Aim: among 10 indium-doped crystals, find one with a substitution energy of 4.804 eV (tolerance 0.100 eV). Each candidate is calculated in turn with PET-OMat-S, using UPET.

Table of changes in volume per atom for the candidates, taken from earlier calculations:

| candidate | crystal structure | defect | change in volume (%) |
|---|---|---|---|
| MgZn4BeSe6 | P3m1 | In-doped, cell of 36 atoms | 1.914 |
| MgZnSiO4 | I2_12_12_1 | In-doped, cell of 28 atoms | 3.734 |
| Ge | P6_3/mmc | In-doped, −2% biaxial strain in the (0001) plane, cell of 36 atoms | 0.715 |
| HfSiN2O | P2_1 | In-doped, cell of 30 atoms | 4.748 |
| TiZn | CsCl type | In-doped, cell of 32 atoms | 1.220 |
| GeSn7 | P-43m | In-doped, cell of 32 atoms | 0.987 |
| CdS | zinc blende | In-doped, cell of 32 atoms | 0.265 |
| Ni2SiGe | P2_1/m | In-doped, cell of 32 atoms | 2.309 |
| Zn2SiGeAs4 | I-4 | In-doped, cell of 32 atoms | 2.124 |
| MnSiN2 | Pna2_1 | In-doped, cell of 32 atoms | 2.796 |

Earlier results for indium-doped crystals show that those with a larger change in volume per atom mostly have a higher substitution energy. Used this to choose the next candidate.

The first crystal calculated is In-doped MgZnSiO4, giving 1.635 eV. The value is too low, so the next pick has a larger change in volume per atom. In-doped HfSiN2O, with 4.748 %, gives 4.745 eV. This is the crystal sought (target 4.804 eV). Search stopped after two runs.